## Minimum optical phonon frequency among crystals with the half-Heusler structure

Among 13 crystals with the half-Heusler structure, one is sought whose minimum optical phonon frequency equals 122 cm⁻¹, to within 5 cm⁻¹. Candidates are calculated one after another with PET-OMat-S, using UPET 0.3.1. Previous calculations have established the volume per atom of each candidate, and these values are summarized in the table.

| candidate | volume per atom (Å³) |
|---|---|
| TaInPt | 20.49 |
| CoSiGe | 13.97 |
| InCuAu | 20.78 |
| TaGaPt | 18.56 |
| TaAlPt | 18.59 |
| YPdBi | 25.45 |
| HfVSi | 19.03 |
| CeCuBi | 25.94 |
| SrHF | 16.80 |
| VCoSi | 13.27 |
| LiZnP | 15.84 |
| MnPtP | 16.72 |
| TaTlPt | 21.05 |

Earlier results for crystals with the half-Heusler structure show that those with a larger volume per atom mostly have a lower minimum optical phonon frequency, and this tendency guides the choice of candidates.

The first calculation concerns HfVSi and yields a minimum optical phonon frequency of 153 cm⁻¹. Since the value exceeds the target, the search turns to a crystal with a larger volume per atom, namely TaTlPt (21.05 Å³). The result is 128 cm⁻¹. Because this value is above the target, the next calculation concerns YPdBi, whose volume per atom is larger, at 25.45 Å³. It returns 121 cm⁻¹. The result matches the target of 122 cm⁻¹, so this crystal is the one sought, found after three runs.